Screening films that contain chromium for a given surface energy

To find a surface energy of 3.42 J/m², within 0.10 J/m², among 8 films that contain chromium, I ran MACE-MPA-0 calculations in MACE 0.3.16 for one candidate after another. Listed here is the mean nearest-neighbour distance of each candidate, as obtained in earlier calculations.

```
candidate        crystal structure   film  mean nearest-neighbour distance (Å)
MnCrB8(100)                   C2/m  8.1 Å                                1.756
Cr3B4(100)                    Immm  5.8 Å                                1.904
VCrPt4(100)                   C2/m  8.4 Å                                2.689
HfNbCrN3(11-20)               P3m1  9.5 Å                                2.088
CrFeAs(100)                 P4/nmm  5.4 Å                                2.433
NaCrSe2(11-20)                R-3m  7.6 Å                                2.578
CrTe(10-10)              NiAs type  3.6 Å                                2.811
Cr3Se4(001)                   C2/m  5.7 Å                                2.346
```

For films that contain chromium, previous results indicate that the mean nearest-neighbour distance and the surface energy tend to move in opposite directions: where the mean nearest-neighbour distance is larger, the surface energy is mostly lower. This informs the order of candidates. The first candidate is NaCrSe2(11-20), with a calculated surface energy of 0.56 J/m². The value is too low. Moving to a smaller mean nearest-neighbour distance, the next candidate was MnCrB8(100), with 1.756 Å, and it gave 3.55 J/m². Draw a straight line through the last two points. It reaches the target at a mean nearest-neighbour distance of roughly 1.792 Å. Cr3B4(100), at 1.904 Å, is the closest match left. It gives 3.45 J/m². That matches the target of 3.42 J/m², so this crystal is the one looked for.